The task: find the strain along [001] under uniaxial stress that gives Mg2SiGeO6 (Cc) a minimum direct gap of 6.28 eV, within 0.01 eV. We use PBE0@PBE in GPAW. Before these calculations, the crystal structures were relaxed with r2SCAN. Only the settings -2.4, -1.2, 0, +1.2 and +2.4 % are available for a run, and the search stays within them.

The first run, at 0 %, gives 6.26 eV. The result lies below the target, and one run leaves the direction open. We therefore calculate at +2.4 % and find 6.18 eV. Since the value moves away from the target, the search continues on the other side at −2.4 % and finds 6.32 eV. The last two runs, joined by a straight line, point to about −1.0 %. At −1.2 %, the nearest available setting, we find 6.29 eV. This meets the target of 6.28 eV within the tolerance, after four runs in total.